Aim: among 13 crystals that contain indium, find one with a refractive index of 2.59, within 0.03. Candidates are calculated one by one with PBEsol in VASP. Each candidate has a known band gap from earlier calculations. They are as follows.

```
candidate           band gap (eV)
YAl2Ga2InN6 (P1)            1.887
Al4GaInP6 (C222)            1.485
CsInSe2 (I4/mcm)            1.705
AlGaIn2O6 (R-3)             1.935
Sc4InN5 (I4/m)              0.898
Al3In2BN6 (P1)              2.261
Nb2GaInO8 (P2)              3.158
Y3Al2InN6 (P31m)            1.188
InAlN2 (I-42d)              1.370
ScInO3 (R32)                2.837
Li2GaInO4 (P2/m)            2.812
GaInCdS4 (P222)             1.495
Al2Ga3InN6 (P-4m2)          1.480
```

In earlier results for crystals that contain indium, the refractive index was mostly lower where the band gap was larger. This rule, limited to crystals that contain indium, informs the selection. First candidate: AlGaIn2O6. It gives 2.14. The result falls short. Choosing a smaller band gap leads to Sc4InN5 (0.898 eV), which gives 3.17. A straight line through the last two results puts the target at a band gap of about 1.482 eV. Of those left, Al2Ga3InN6 comes nearest (1.480 eV) and gives 2.43. Linear estimate from the last two results: a band gap of about 1.354 eV. The closest remaining candidate is InAlN2, at 1.370 eV. It gives 2.49. Too low. The next candidate should have a smaller band gap, so Y3Al2InN6 (1.188 eV) is tried. It gives 2.59. Having found the crystal that meets the target, the search stops after five runs.